Among 13 crystals that contain arsenic, we seek a band gap of 2.25 eV, allowing a deviation of 0.07 eV. Calculations with HSE06 in the unnamed code proceed one candidate at a time. Before these calculations, we relax the crystal structures with r2SCAN. The following table lists the mean atomic mass of each candidate, which is known beforehand.

| candidate | structure | mean atomic mass (u) |
|---|---|---|
| Ga2In5As7 | R3m | 88.43 |
| GaB2As3 | P3m1 | 52.68 |
| Ga3B2As5 | R3m | 60.54 |
| Zn2GeSnAs4 | I-4 | 77.72 |
| Al2AsN | Cm | 35.72 |
| CdSiAs2 | I-42d | 72.58 |
| In7As5P2 | R3m | 88.59 |
| AlGa2Sb2As | Imm2 | 80.81 |
| Sc4InBAs6 | P3m1 | 62.92 |
| BAs | zinc blende | 42.87 |
| AlIn2AsP2 | P3m1 | 65.58 |
| Al7As6P | R3m | 47.81 |
| In2CuAsSe2 | I-4m2 | 87.67 |

The choice of the next candidate follows a trend seen in earlier results for crystals that contain arsenic: a higher mean atomic mass mostly comes with a smaller band gap.

We take Al7As6P first and obtain a band gap of 2.06 eV.

This result is too low, so we turn to a crystal with a lower mean atomic mass: BAs, whose mean atomic mass is 42.87 u. It gives 1.83 eV.

Against the rule of thumb, the result for BAs moves away from the target. The mean atomic mass is thus only part of the picture, and we go on. Since the result falls short of the target, the next candidate has a lower mean atomic mass. We take Al2AsN (35.72 u) and find 2.25 eV.

This is the crystal the search looks for, and the search ends after three runs.